Searching crystals of space group Pmmn that contain oxygen for a target density

This search goes through 10 crystals of space group Pmmn that contain oxygen until one reaches a density of 6.679 g/cm³ within 0.100 g/cm³. Calculations use PET-MAD-S 1.6 in UPET 0.3.1, one candidate at a time.

The mean atomic mass of each candidate is already known:

| candidate | mean atomic mass (u) |
|---|---|
| Ta2O5 | 63 |
| ZrHfO4 | 56 |
| HfTiO4 | 48 |
| CaCo2O4 | 32 |
| ZrSnO4 | 46 |
| Nb2O5 | 38 |
| MgCo2O4 | 29 |
| V2O5 | 26 |
| CdCo2O4 | 42 |
| MgCu2O3 | 33 |

Previous results for crystals of space group Pmmn that contain oxygen show mean atomic mass and density rising together in most cases, with a higher mean atomic mass usually paired with a higher density. This guides the selection. The first candidate is MgCu2O3, with a density of 5.559 g/cm³. The value falls short. CdCo2O4, with a higher mean atomic mass of 42 u, is tried next and gives 6.609 g/cm³. With this result, the sought crystal is found and the search is complete.